### Screening films that contain silicon by electron affinity

To find an electron affinity of 3.62 eV, within 0.05 eV, among 11 films that contain silicon, we evaluate the candidates one at a time with HSE06@PBE in GPAW. All calculations start from structures that r2SCAN had already relaxed. Previous calculations fix the band gap of every candidate. The table below gathers these results.

```
candidate,crystal structure,film,band gap (eV)
Si3Sn(010),Fmm2,"14.5 Å, H-capped",1.002
SiO2(110),rutile,8.9 Å,5.678
Si2N2O(110),Cmc2_1,14.2 Å,5.270
BeSiAs2(110),I-42d,7.5 Å,1.161
Rb2SiF6(110),Fm-3m,8.9 Å,8.633
Si3Ge(110),Cmcm,"12.7 Å, H-capped",1.499
Si4GeSn(11-20),P3m1,"6.1 Å, H-capped",2.081
CaLi2SiO4(100),I-42m,7.6 Å,5.373
GeSiC2(100),P-4m2,"11.0 Å, H-capped",2.783
Si2Ge(100),Imm2,"7.8 Å, H-capped",1.886
LaTaSiGeO8(100),I-4m2,6.9 Å,4.824
```

The choice follows a trend from earlier results for films that contain silicon: those with a larger band gap mostly have a smaller electron affinity. For the first candidate, Si2N2O(110), the calculation gives 2.40 eV. Since the value is too low, the search moves to Si3Ge(110), whose band gap is smaller at 1.499 eV. Its result is 3.46 eV. Too low, so we pick a crystal with a smaller band gap. The choice is Si3Sn(010), at 1.002 eV, which gives 3.65 eV. With this result, the search has found the crystal it looks for.